## Tuning the mean nearest-neighbour distance of C (diamond) by biaxial strain in the (110) plane

This search looks for the biaxial strain in the (110) plane that gives C (diamond) a mean nearest-neighbour distance of 1.543 Å, within 0.001 Å. All runs use GFN1-xTB in tblite. The choice is limited to 0, +1, +2 and +3 %. Runs at other settings are not possible.

The search starts at +1 %, which gives 1.539 Å.

The value so far is too low. It is known that stretching a crystal usually moves its atoms apart. So the next setting is +2 %. It gives 1.543 Å.

This is within the tolerance. The search ends here.